Problem: which of 14 crystals that contain gold has a heat capacity at 300 K of 22.10 J/(K·mol of atoms), to within 0.09 J/(K·mol of atoms)? We calculate the heat capacity at 300 K with PET-OMAD-S in UPET, one candidate at a time. The table below lists the mean nearest-neighbour distance for each candidate, taken from earlier calculations.

```
candidate	structure	mean nearest-neighbour distance (Å)
In2Au	antifluorite	2.83
KAuF4	I4/mcm	2.06
Ta3Au	Fm-3m	2.82
Y3CuAu2	P-3m1	2.99
ZrAu2	I4/mmm	2.88
Ag3Au	Cu3Au type	2.87
NaAu2	cubic Laves	2.91
Cu2Au	cubic Laves	2.54
BeAu	CsCl type	2.54
YInAu2	Heusler	2.98
Al3GaAu2	Pn-3m	2.61
CaAuBi	half-Heusler	2.96
Li2AuGe	F-43m	2.66
ScAu2	I4/mmm	2.85
```

For crystals that contain gold, earlier results suggest a simple rule: a larger mean nearest-neighbour distance usually means a higher heat capacity at 300 K. We let this rule steer the search.

The first candidate is CaAuBi, and its heat capacity at 300 K comes out as 24.95 J/(K·mol of atoms).

The value exceeds the target, so KAuF4, with a smaller mean nearest-neighbour distance of 2.06 Å, comes next and gives 22.15 J/(K·mol of atoms).

We have found the crystal we were looking for, after two runs.